Here I look among 12 crystals that contain niobium for one with a volume per atom of 19.269 Å³ within 0.300 Å³, calculating each candidate in turn with PBEsol in VASP 6.6.1.

The mean atomic mass of each candidate is already known and listed below.

```
candidate	structure	mean atomic mass (u)
Nb4Zn3Al6Si3	Pmm2	51
TiNbCN	P3m1	42
TaNbW2S8	Cmm2	75
NbSi2	Fddd	50
NbV3Si3Ge	Pm	50
NbGaPb2O6	P4/mmm	67
NbMn2NiO6	R3	36
NbBiSb2O10	Pm	50
TaNb	P4/nmm	137
Li2TaNbS6	P4/m	48
KBaNbSnO6	F-43m	48
Nb2V2Si4As3P	I4mm	55
```

In earlier results for crystals that contain niobium, the volume per atom is mostly larger when the mean atomic mass is higher. This tells me which candidate to try. My first choice is Nb4Zn3Al6Si3, which gives 14.997 Å³. The result is below the target. Next I try TaNbW2S8, whose mean atomic mass is higher (75 u), and obtain 19.171 Å³. Answer: TaNbW2S8. Its value of 19.171 Å³ meets the target after two runs.